## Locating the strain along [0001] under uniaxial stress at which GaAl3N4 (P3m1) reaches a target minimum direct gap

This section describes a search: at which strain along [0001] under uniaxial stress does the minimum direct gap of GaAl3N4 (P3m1) come to 3.38 eV, within 0.01 eV? The calculations were done with PBEsol, using VASP. The choice is limited to -1.6, -0.8, 0, +0.8 and +1.6 %. Runs at other settings are not possible.

Our starting point is +0.8 %, which gives 3.22 eV. The result lies below the target, but a single run says nothing about the direction. A second run at +1.6 % gives 3.14 eV. Drawing a straight line through the last two results, we expect the target at about -0.80 %. The nearest setting we can use is -0.8 %, and it gives 3.37 eV. Since this is within the tolerance, we stop here.